Target: a Fermi velocity of 2.960 ×10⁵ m/s, within 0.200 ×10⁵ m/s, among 11 crystals with the Heusler structure that contain tin. Candidates are computed in turn with LDA in FLEUR MaX-R8.1. Before these calculations, the crystal structures had been relaxed with PBEsol.

The table gives the known mean atomic mass for every candidate.

```
candidate  mean atomic mass (u)
MnNi2Sn                      73
FeRu2Sn                      94
MnRh2Sn                      95
Ni2AgSn                      86
TiNi2Sn                      71
MnAg2Sn                      97
TiCo2Sn                      71
YAu2Sn                      150
YPd2Sn                      105
YAg2Sn                      106
YPt2Sn                      149
```

For crystals with the Heusler structure that contain tin, earlier results suggest that the Fermi velocity is mostly higher where the mean atomic mass is higher, so the choice follows the mean atomic mass.

1. The search starts with Ni2AgSn, which gives 6.337 ×10⁵ m/s.
2. The result is too high. Next comes TiNi2Sn, whose mean atomic mass is lower (71 u). It gives 3.134 ×10⁵ m/s.

That matches the target of 2.960 ×10⁵ m/s, so this is the crystal sought, found after two runs.